Finding the biaxial strain in the (010) plane at which Ga3In2AsP4 (Imm2) reaches the wanted volume per atom

Using PBE in VASP 6.6.1, I looked for the biaxial strain in the (010) plane that brings the volume per atom of Ga3In2AsP4 (Imm2) to 23.035 Å³, to within 0.050 Å³. Keep in mind that we can run it at -1.6, -0.8, 0, +0.8 and +1.6 %, and at no other setting.

The first run was at 0 %, with a result of 23.584 Å³. Up to now the value is too high. It is known that stretching a crystal usually gives it more volume. Following that, the search moves on to -1.6 %, where the result is 23.059 Å³. That meets the target within the tolerance, so there was no need to go further. In all, the search used two runs.